There are 11 crystals that contain aluminium to choose from. We want a formation energy of -0.4385 eV/atom, with a tolerance of 0.0400 eV/atom. VASP 6.6.1 computes one candidate at a time with PBEsol.

From earlier calculations we have the following volumes per atom.

```json
[
  {"candidate": "AlIn3 (I4/mmm)", "volume per atom (Å³)": 23.52},
  {"candidate": "Al10NiW (P312)", "volume per atom (Å³)": 14.98},
  {"candidate": "LaSc2AlO6 (Pmn2_1)", "volume per atom (Å³)": 11.82},
  {"candidate": "Nb12Al2GaSn (Fm-3)", "volume per atom (Å³)": 17.21},
  {"candidate": "Nb6AlSn (Pm-3)", "volume per atom (Å³)": 17.57},
  {"candidate": "AlGaIn2Sb3As (Pmm2)", "volume per atom (Å³)": 30.13},
  {"candidate": "TiTaAl3Co (Amm2)", "volume per atom (Å³)": 14.62},
  {"candidate": "Al6Cu2Ru (I4/mmm)", "volume per atom (Å³)": 16.06},
  {"candidate": "AlIn4P4N (R3m)", "volume per atom (Å³)": 22.30},
  {"candidate": "AlIn3As3N (P3m1)", "volume per atom (Å³)": 23.34},
  {"candidate": "Hf3AlN2 (Immm)", "volume per atom (Å³)": 14.51}
]
```

Earlier results for crystals that contain aluminium show a pattern. Those with a larger volume per atom mostly have a higher formation energy. This guides the choice.

1. Nb6AlSn is calculated first. Its formation energy is -0.2014 eV/atom.
2. Too high. The next candidate needs a smaller volume per atom. We take Al6Cu2Ru, at 16.06 Å³. The result is -0.2114 eV/atom.
3. This is too high. So a crystal with a smaller volume per atom comes next. That is TiTaAl3Co, with a volume per atom of 14.62 Å³. It gives -0.3138 eV/atom.
4. The last two results define a straight line. It reaches the target at a volume per atom of roughly 12.87 Å³. The nearest candidate left is LaSc2AlO6, at 11.82 Å³, which gives -3.3143 eV/atom.
5. A straight line through the last two results puts the target at a volume per atom of about 14.50 Å³. Among those left, Hf3AlN2 comes nearest, at 14.51 Å³. It gives -0.9804 eV/atom.

Final step: no candidate qualifies. The results so far call for a volume per atom between 14.51 Å³ and 14.62 Å³. The search rule points to the same range. None of the candidates not yet tried lies there. Of all five runs, the closest result was -0.3138 eV/atom, for TiTaAl3Co.